This brief looks among 10 films that contain indium for one with an ionisation energy of 5.1 eV, with a tolerance of 0.1 eV. Runs use rSCAN in GPAW 26.7.0, one candidate at a time. Before these calculations, all structures were relaxed with PBEsol. The table below lists the band gap of every candidate, taken from earlier calculations.

| candidate | crystal structure | film | band gap (eV) |
|---|---|---|---|
| ScGa2InN4(010) | – | 12 Å, Sc at the surface | 1.29 |
| GaInN2(010) | – | 12 Å, In at the surface | 0.84 |
| GaInS3(010) | Cc | 10.0 Å | 0.79 |
| In3Sb2As(010) | Imm2 | 13.5 Å | 0.64 |
| Sc2GaInO6(10-10) | P-3m1 | 5.8 Å | 1.82 |
| VInC2(11-20) | R3m | 10.2 Å | 0.42 |
| GaInTeS(100) | Pmn2_1 | 8.2 Å | 0.63 |
| InCuTeS(11-20) | R3m | 8.4 Å | 0.36 |
| GaInO3(0001) | R-3 | 18.8 Å | 2.32 |
| In2CS(11-20) | R3m | 7.6 Å | 0.78 |

Guide for the choice: in earlier results for films that contain indium, crystals with a larger band gap have mostly had a higher ionisation energy.

Starting with VInC2(11-20), I obtain 4.3 eV. Below the target, so the next candidate should have a larger band gap. GaInN2(010), at 0.84 eV, gives 5.4 eV. From a straight line through the two latest results, the target lies near a band gap of 0.73 eV. In2CS(11-20), with 0.78 eV, is closest and gives 5.1 eV. This is the crystal I was looking for, so the search ends here.